Finding the pressure that gives FeNi2Ir (Pmm2) a prescribed mean nearest-neighbour distance

Calculations with PBE in VASP are used to determine the pressure at which the mean nearest-neighbour distance of FeNi2Ir (Pmm2) equals 2.48 Å, within 0.01 Å. Calculations can be carried out at the following settings only: 0, 3, 6 and 12 GPa.

At 6 GPa, the calculation yields 2.51 Å.
The next setting is fixed by the observation that pressure usually brings the atoms closer together. As the present value is too high, the run is made at 12 GPa. It gives 2.48 Å.
The target of 2.48 Å is thus met within the tolerance, and the search is complete after two runs.